Selection of crystals that contain arsenic by minimum direct gap

Starting from 12 crystals that contain arsenic, candidates were calculated one by one with LDA in SIESTA 5.4.2 to find one with a minimum direct gap of 0.214 eV, within 0.050 eV. For each candidate, the volume per atom from earlier calculations is given here.

```
candidate      structure  volume per atom (Å³)
SiAs2O7           P6_3/m                12.389
LiMgAs      half-Heusler                19.057
Ga4SbAsP2          I-42m                22.419
Ga2BAs2P            Imm2                18.228
Al3AsP2             Imm2                20.931
Ga4AsP3             Amm2                20.440
Ga4As3P            I-42m                21.730
Al3B2As3P2           R3m                17.863
Al4SbAsP2          I-42m                22.756
Nb2SbAsO8             P1                12.360
AlIn6As3P4           R3m                25.524
Al2AsP             P-4m2                21.321
```

The choice of the next candidate was guided by earlier results for crystals that contain arsenic: in these, a larger volume per atom was mostly found together with a smaller minimum direct gap.

Ga4As3P was taken as the first candidate. Its minimum direct gap was 0.851 eV.

The result was above the target, and the next candidate was chosen with a larger volume per atom. This was AlIn6As3P4 (25.524 Å³), which gave 0.229 eV.

The search ended here, since this crystal was the one being looked for.